### Finding a target density among crystals of two elements

Which of 11 crystals of two elements has a density of 5.18 g/cm³, within 0.20 g/cm³? The density is calculated with BLYP in ABACUS 3.10.1, one candidate at a time. The table below lists the mean atomic mass of each candidate, which is already known.

<table>
<tr><th>candidate</th><th>structure</th><th>mean atomic mass (u)</th></tr>
<tr><td>InP</td><td>zinc blende</td><td>72.9</td></tr>
<tr><td>BN</td><td>zinc blende</td><td>12.4</td></tr>
<tr><td>SiC</td><td>zinc blende</td><td>20.0</td></tr>
<tr><td>NiO</td><td>rock salt</td><td>37.3</td></tr>
<tr><td>TiC</td><td>rock salt</td><td>29.9</td></tr>
<tr><td>CuI</td><td>zinc blende</td><td>95.2</td></tr>
<tr><td>GaP</td><td>zinc blende</td><td>50.3</td></tr>
<tr><td>KCl</td><td>rock salt</td><td>37.3</td></tr>
<tr><td>InAs</td><td>zinc blende</td><td>94.9</td></tr>
<tr><td>NaCl</td><td>rock salt</td><td>29.2</td></tr>
<tr><td>PtS</td><td>P4_2/mmc</td><td>113.6</td></tr>
</table>

Among crystals of two elements, earlier results show that a higher mean atomic mass mostly goes with a higher density, and the choice follows this. For NaCl, the first candidate, the density is 2.02 g/cm³. Below target, so the search moves to a higher mean atomic mass: InP at 72.9 u gives 4.29 g/cm³. From the last two results, a straight line points to a mean atomic mass near 90.0 u. Running InAs, at 94.9 u, gives 5.07 g/cm³. This is the crystal that was looked for. It meets 5.18 g/cm³, and the search needed three runs.